Target: a density of 11.24 g/cm³, within 0.10 g/cm³. Candidates: 10 crystals that contain oxygen. Each is calculated in turn with LDA, using VASP. For all candidates, the mean atomic mass is already available:

| candidate | mean atomic mass (u) |
|---|---|
| BaNaNb2O6 (P4/mmm) | 44.2 |
| YAlO3 (R-3c) | 32.8 |
| PdRh2O4 (spinel) | 53.7 |
| LiLaTi4Pb2O12 (I4/mmm) | 47.2 |
| TaO2 (Pa-3) | 71.0 |
| LaScO3 (P-6m2) | 46.4 |
| BaSrZrTiO6 (Pmmm) | 46.0 |
| MgCuO2 (I4_1/amd) | 30.0 |
| AlBiTeO2 (I4mm) | 79.1 |
| Ba2AgSbO6 (I4/m) | 60.0 |

Earlier results for crystals that contain oxygen show that those with a higher mean atomic mass mostly have a higher density. This guides the choice.

The first candidate is LiLaTi4Pb2O12. Its density comes out as 6.83 g/cm³. Since the value is too low, the next candidate has a higher mean atomic mass: TaO2, with 71.0 u. Result: 11.29 g/cm³. This matches the target of 11.24 g/cm³, so this crystal is the one sought. The search ends after two runs.